The lattice parameter a of Ga2SbAs (P3m1) depends on the share of As replaced by P. Target: 4.16 Å, tolerance 0.01 Å. Each run is an r2SCAN calculation in the unnamed code. Runs are possible at 0, 33.3, 66.7 and 100 % only.

First run, at 100 %: 4.08 Å. Run one was made at an extreme setting and came out too low. That leaves settings on one side only. 33.3 % is next, with a result of 4.13 Å.

The step was too small. Going further, to 0 %, gives 4.16 Å. This falls within the tolerance, and the search is done.